# Finding a crystal with a target density of states near the Fermi level among films that contain lanthanum

The question here is which of 13 films that contain lanthanum has a density of states near the Fermi level of 1.242 states/eV per atom, within 0.060 states/eV per atom. The density of states near the Fermi level was calculated with PBEsol in the unnamed code, for one candidate at a time. Earlier calculations give the mean nearest-neighbour distance of every candidate. These values are collected in the table below.

| candidate | crystal structure | film | mean nearest-neighbour distance (Å) |
|---|---|---|---|
| LaTiGe2(001) | Cmcm | 6.2 Å | 2.7072 |
| La3Sc(100) | Imm2 | 5.4 Å | 3.3045 |
| LaLu(11-20) | WC type | 10.6 Å | 3.4006 |
| LaSe(110) | rock salt | 4.3 Å | 2.8831 |
| LaC2(001) | I4/mmm | 9.8 Å | 1.7065 |
| La2BC3(001) | – | 13 Å, B at the surface | 1.7592 |
| LaAg2(110) | Imma | 8.0 Å | 2.8649 |
| LaRhSi3(100) | I4mm | 8.5 Å | 2.5077 |
| LaY(001) | – | 10 Å, La at the surface | 3.5168 |
| La2Co2SiSn(100) | – | 8 Å, Sn at the surface | 2.4843 |
| AcLaSc2(111) | – | 9 Å, Sc at the surface | 3.3779 |
| LaTiO3(100) | Pnma | 11.2 Å | 2.0436 |
| La2Co2Se2O3(100) | I4/mmm | 6.0 Å | 2.1872 |

Earlier results for films that contain lanthanum show that those with a larger mean nearest-neighbour distance mostly have a higher density of states near the Fermi level. We use this to guide the choice of candidates.

A first calculation for LaLu(11-20) gives 1.706 states/eV per atom.

Since the result is too high, we moved to a smaller mean nearest-neighbour distance and calculated LaSe(110) (2.8831 Å), obtaining 1.354 states/eV per atom.

The linear estimate based on the last two results is a mean nearest-neighbour distance of about 2.7184 Å. We therefore calculated LaTiGe2(001), whose mean nearest-neighbour distance of 2.7072 Å is the closest among those left, and obtained 1.256 states/eV per atom.

This crystal therefore meets the requirement, and no further candidates need to be calculated.